The goal is to find, among 11 crystals that contain selenium, a crystal whose mean nearest-neighbour distance is 2.5876 Å to within 0.0090 Å. The mean nearest-neighbour distance was computed with LDA in SIESTA 5.4.2, candidate by candidate. These are the candidates, along with their mean atomic mass, which is already known:

| candidate | mean atomic mass (u) |
|---|---|
| ZnPbSeS (P3m1) | 96 |
| RbTiSeO (Pmm2) | 57 |
| Cd4HgSe5 (Imm2) | 105 |
| V2CoSe4 (C2/m) | 68 |
| TaNbSe5 (I4mm) | 96 |
| MoPbSe2S2 (Cm) | 88 |
| Mg7PbTe2Se6 (Amm2) | 69 |
| Zn2Hg3Pb3Se8 (Cmm2) | 124 |
| Pb4TeSe3 (Pm-3m) | 149 |
| Mg4Se3S (P-6m2) | 46 |
| HfSeS (P3m1) | 97 |

The earlier results for crystals that contain selenium point to a trend: a higher mean atomic mass mostly goes along with a larger mean nearest-neighbour distance. That's what guides the choice here.

1. The first candidate is MoPbSe2S2, and its mean nearest-neighbour distance comes out at 2.5053 Å.
2. Too low means going to a higher mean atomic mass. For HfSeS (mean atomic mass 97 u) the result is 2.5535 Å.
3. From the last two results, a linear estimate gives a mean atomic mass of about 103 u. Of the remaining crystals, Cd4HgSe5 is nearest with 105 u. Its result is 2.5957 Å.

This one meets the target of 2.5876 Å, so the search ends here after three runs.